For ZrTi3N4 (R-3m), the question was which biaxial strain in the (0001) plane would bring the mean nearest-neighbour distance to 2.164 Å, within 0.002 Å. Runs with MACE-MPA-0 in MACE were made to settle it. Runs could be carried out only at -1.6, -0.8, 0, +0.8 and +1.6 %, so the search was restricted to these settings.

A first run was made at +0.8 %. It gave 2.159 Å.

Given a value that was too low, and given that stretching a crystal usually moves its atoms apart, the search moved to +1.6 %. The calculation returned 2.167 Å.

The runs for +0.8 % and +1.6 %, neighbours among the available settings, lay on either side of 2.164 Å. Both were outside the tolerance, so no setting was found. The nearer result was 2.167 Å for +1.6 %. Along a straight line between the two results, the target would have been reached at about +1.30 %.